One of 14 crystals of space group P-4m2 that contain germanium is wanted with a maximum zone-centre phonon frequency without LO shift of 485 cm⁻¹, within 10 cm⁻¹. Candidates are calculated one at a time with PET-OMat-S, using UPET. What is known beforehand is the mean atomic mass of each crystal, listed in the table below.

| candidate | mean atomic mass (u) |
|---|---|
| SiGeSn2O8 | 39 |
| Si14GeSn | 37 |
| GeSn4C3 | 73 |
| VGe2Sn | 79 |
| Ge2SnPb | 118 |
| Si14GeC | 30 |
| TaSiGe2 | 89 |
| SiGeSn2 | 85 |
| Si3Ge | 39 |
| GePb2C | 125 |
| SiGe3 | 61 |
| Si2GeSn | 62 |
| Ga2FeMoGe2 | 73 |
| MnAl2ReGe2 | 73 |

Among crystals of space group P-4m2 that contain germanium, the mean atomic mass and the maximum zone-centre phonon frequency without LO shift tend to move in opposite directions in earlier results, so a higher mean atomic mass points to a lower maximum zone-centre phonon frequency without LO shift. This helps decide where to look.

First in line is VGe2Sn, with a calculated maximum zone-centre phonon frequency without LO shift of 291 cm⁻¹. Being too low, the result points towards a lower mean atomic mass, so SiGe3 is tried next. Its mean atomic mass is 61 u, and it yields 382 cm⁻¹. The value lies below the target. A lower mean atomic mass is needed, and Si3Ge, with 39 u, gives 480 cm⁻¹. With that, the target of 485 cm⁻¹ is met within the tolerance, and the search has found its crystal after three runs.